Calculations with PBEsol in VASP are used to find at which share of Hf replaced by Zr the volume per atom of BaSrHf2O6 (P4/mmm) equals 14.125 Å³, within 0.020 Å³. Calculations are available only at 0, 25, 50, 75 and 100 %.

The search begins at 100 %, which gives 14.416 Å³. At the first setting, which lies at the edge of the range, the value was too high. The search continues on the only side left, with 75 %, and the result is 14.321 Å³.

Drawing a straight line through the last two results puts the target near 23 %. The run is made at 25 %, the nearest available setting, and gives 14.130 Å³. Since the value is now within the tolerance, no further runs are needed. The search took three runs in all.